Finding the strain along [1-100] under uniaxial stress at which AlAs (wurtzite) reaches a target minimum direct gap

We look for the strain along [1-100] under uniaxial stress at which AlAs (wurtzite) has a minimum direct gap of 1.609 eV. A difference of 0.008 eV is allowed. The runs use PBE in GPAW 26.7.0. The choice is limited to -0.75, 0, +0.75 and +1.5 %. A run at a setting in between is not possible.

The first setting is 0 %. It gives 1.679 eV. This lies above the target. A second run at +0.75 % shows the direction. It gives 1.608 eV. This is close enough to 1.609 eV. The search ends after two runs. An interpolation between the runs puts exactly 1.609 eV at about +0.739 %.